### Locating the share of Si replaced by Ge at which TiTaSi4 (Amm2) attains a required lattice parameter a

At which share of Si replaced by Ge does the lattice parameter a of TiTaSi4 (Amm2) come to 3.5837 Å within 0.0020 Å? This was determined from a series of r2SCAN calculations performed with the unnamed code. Runs are available at 0, 5, 12.5 and 25 % and at no other settings.

At 12.5 %, the calculated value is 3.5879 Å. As the result lies above the target and one point alone does not show which way to proceed, we tried 5 % next, obtaining 3.5801 Å. Although the target of 3.5837 Å is bracketed by the results for the adjacent settings 5 % and 12.5 %, both lie outside the tolerance. Of the two, 5 % gives the closer value, 3.5801 Å. Linear interpolation suggests that the target would be reached at roughly 8.5 %.